The aim was to find the pressure at which the volume per atom of Co4Si3Ge (R3) reached 10.60 Å³, within 0.03 Å³. This was determined by calculations with PBEsol in VASP 6.6.1. No settings other than 0, 3, 6 and 12 GPa could be used for the runs.

A first calculation was carried out at 12 GPa and gave 10.39 Å³.

The current value was too low, and because pressure lowers the volume per atom, the search turned to the side this implied. At 6 GPa the result was 10.62 Å³.

The value was within the tolerance, so the search concluded after two runs.